### A crystal with a target formation energy among crystals that contain aluminium

Which of 11 crystals that contain aluminium has a formation energy of -0.24 eV/atom, within 0.02 eV/atom? I calculated the formation energy for one candidate at a time, using PBE+D4 in CP2K. The table gives the known mean atomic mass of each candidate.

<table>
<tr><th>candidate</th><th>mean atomic mass (u)</th></tr>
<tr><td>Al4Sb2AsP (Pm)</td><td>57</td></tr>
<tr><td>AlIn2Sb2As (P3m1)</td><td>96</td></tr>
<tr><td>Al4GaSb5 (Imm2)</td><td>79</td></tr>
<tr><td>AlGa2Sb2P (I-4m2)</td><td>73</td></tr>
<tr><td>Al6Sb3AsP2 (Pmm2)</td><td>55</td></tr>
<tr><td>Al4TeSe2S (P3m1)</td><td>53</td></tr>
<tr><td>Al2CuAg (Pmm2)</td><td>56</td></tr>
<tr><td>Al3GaSb2AsP (Pm)</td><td>63</td></tr>
<tr><td>AlGa2In3N6 (P31m)</td><td>50</td></tr>
<tr><td>Al2AsP (R3m)</td><td>40</td></tr>
<tr><td>Al3AsN2 (Imm2)</td><td>31</td></tr>
</table>

In earlier results for crystals that contain aluminium, the formation energy was mostly higher where the mean atomic mass was higher. I took this as the guide for the search. For AlGa2Sb2P, the first candidate, the result is -0.14 eV/atom. Too high. I moved to a lower mean atomic mass with Al4Sb2AsP (57 u), which gives -0.28 eV/atom. A straight line through the last two results puts the target at a mean atomic mass of about 62 u. Of those left, Al3GaSb2AsP comes nearest (63 u), and it gives -0.24 eV/atom. That meets the target of -0.24 eV/atom, and the search stops after three runs.